Choice of share of As replaced by Sb for a target band gap in Al4As3P (Pmm2)

We look for the share of As replaced by Sb at which Al4As3P (Pmm2) has a band gap of 0.547 eV, within 0.008 eV. The runs use PBEsol in VASP. Runs can be carried out at 0, 33.3, 66.7 and 100 % and at no other setting.

A first calculation at 100 % returns 0.521 eV.

The first run lies at a limit of the range, and its result is too low. Only one direction is left. The run at 66.7 % gives 0.562 eV. No setting meets the tolerance. The target 0.547 eV lies between the results for 66.7 % and 100 %, which are neighbours, but neither result is close enough. The closest is 66.7 %, with 0.562 eV. A straight line between the two results reaches the target at about 79 %.